**A crystal with a chosen band gap among crystals that contain tin**

Among 11 crystals that contain tin, the task is to find one with a band gap of 4.40 eV, within 0.20 eV. Candidates were run with AK13 in VASP, one by one. Be aware that the structures were not relaxed with the same method. The relaxation was done earlier with r2SCAN.

Below are the candidates with their mean atomic mass, a property known in advance.

```
candidate,structure,mean atomic mass (u)
Cu2ZnSnSe4,I-42m,78.38
Ge3SnO8,Pmmm,38.72
Ca3HfSnO7,I4mm,44.12
CdSnO3,R-3,55.82
Pd3Sn,Cu3Au type,109.49
MgSnAsP,I2_12_12_1,62.23
BeAg2SnS4,I-4,58.96
SnPbO3,R-3,74.78
CaSnO3,R-3,41.36
SrSnO3,Imma,50.87
BaSnO3,R-3,60.81
```

For crystals that contain tin, previous calculations suggest a simple rule: where the mean atomic mass is higher, the band gap is mostly smaller. The next candidate is picked accordingly.

1. First in line is MgSnAsP. Its band gap is 1.99 eV.
2. The result lies below the target. We therefore moved to a lower mean atomic mass and tried CaSnO3 (41.36 u), which gives 4.47 eV.

That matches the target of 4.40 eV, and the search ends with this crystal.